Strain along [100] under uniaxial stress needed for CuAg5Sn2 (Pm) to reach a target volume per atom

The objective was a volume per atom of 17.476 Å³ (tolerance 0.005 Å³) for CuAg5Sn2 (Pm), adjusted through the strain along [100] under uniaxial stress. Runs were done in the unnamed code with PBEsol. The calculations could be set up at -1, -0.5, 0, +0.5 and +1 % and at no other settings.

At 0 %, the initial run yielded 17.492 Å³.

The last result was too high. The next setting, -0.5 %, was chosen on the side indicated by the fact that stretching a crystal usually gives it more volume. It gave 17.473 Å³. This satisfied the target value, 17.476 Å³, within the tolerance. The search was stopped after two runs.